### Target maximum gap near the Fermi level among point defects in crystals that contain silicon

Which of 10 point defects in crystals that contain silicon has a maximum gap near the Fermi level of 0.51 eV, within 0.10 eV? Maximum gap near the Fermi level is calculated for one candidate at a time with PBEsol in VASP 6.6.1.

For each candidate, the distance to the site's neighbours from earlier calculations is listed below.

| candidate | crystal structure | defect | mean distance to neighbours (Å) |
|---|---|---|---|
| SiGe2Sn3N8 | Pm | 12.5% C | 1.84 |
| Ge2SiN4 | P2_1/m | Bi-doped, cell of 28 atoms | 2.12 |
| Si2GeSnO8 | Immm | 16.7% Al | 1.91 |
| Si5Ge3 | R3m | Ga-doped, cell of 32 atoms | 2.39 |
| Si3Ge3N8 | R3 | Bi-doped, cell of 28 atoms | 2.19 |
| Al2SiO5 | Pnma | N-doped, cell of 32 atoms | 1.71 |
| Zr2HfSiO8 | I-4 | Ga-doped, cell of 48 atoms | 1.85 |
| Li2TiSiO5 | P4/nmm | Bi-doped, cell of 36 atoms | 2.06 |
| Si2Ge3SnN8 | Imm2 | Al-doped, cell of 28 atoms | 2.00 |
| GeSiC2 | P-4m2 | As-doped, cell of 32 atoms | 2.24 |

For point defects in crystals that contain silicon, earlier results indicate that the maximum gap near the Fermi level is mostly smaller where the distance to the site's neighbours is larger. Candidates are selected accordingly.

1. First calculated: Ga-doped Si5Ge3, with a maximum gap near the Fermi level of 0.25 eV.
2. The result falls short of the target. The next choice, Bi-doped Si3Ge3N8, has a smaller distance to the site's neighbours of 2.19 Å and gives 1.18 eV.
3. The value is too high. As-doped GeSiC2, whose distance to the site's neighbours is larger at 2.24 Å, is calculated next and gives 0.46 eV.

This is the crystal being searched for, and the search ends.